A search for a set degree of spin polarisation near the Fermi level across crystals of four elements

Among 8 crystals of four elements, we look for one whose degree of spin polarisation near the Fermi level equals 81.26 % within 2.00 %. VASP calculates the degree of spin polarisation near the Fermi level at the TPSS level for one candidate at a time. The structures are relaxed with LDA first and then used as they are.

We have the mean atomic mass for all candidates in advance, as listed here.

| candidate | structure | mean atomic mass (u) |
|---|---|---|
| SrHfFe2O6 | P4/mmm | 47.38 |
| TiFeNiRe | P4mm | 87.15 |
| La2MnRuO6 | Fm-3m | 52.98 |
| Sr2TiMnSe6 | Fm-3m | 75.19 |
| SrFe2PbO6 | P4/mmm | 50.25 |
| TiFeIrRe | P4mm | 120.54 |
| SrZrFe2O6 | P4/mmm | 38.65 |
| Sr2TiMnS6 | Fm-3m | 47.04 |

Earlier results show a trend within crystals of four elements. A higher mean atomic mass mostly comes with a lower degree of spin polarisation near the Fermi level, which points to the next candidate.

The first calculation, for TiFeNiRe, returns a degree of spin polarisation near the Fermi level of 1.01 %. The result falls short of the target. We move to a lower mean atomic mass and take SrZrFe2O6 (38.65 u), which yields 80.00 %. This crystal satisfies the target of 81.26 % within the tolerance, and the search closes after two runs.